### Finding the pressure that sets the lattice parameter c of ScZrInCo2 (Cmmm)

We look for the pressure at which ScZrInCo2 (Cmmm) has a lattice parameter c of 3.23 Å, within 0.01 Å. The runs use LDA in GPAW. The search is limited to 0, 2.5, 5 and 7.5 GPa. Runs at other settings are not possible.

At 7.5 GPa, the first run gives 3.20 Å. Because pressure usually shortens the lattice parameters, a result that is too low calls for a move toward 5 GPa. That run gives 3.23 Å. That is close enough to 3.23 Å. The search stops after two runs.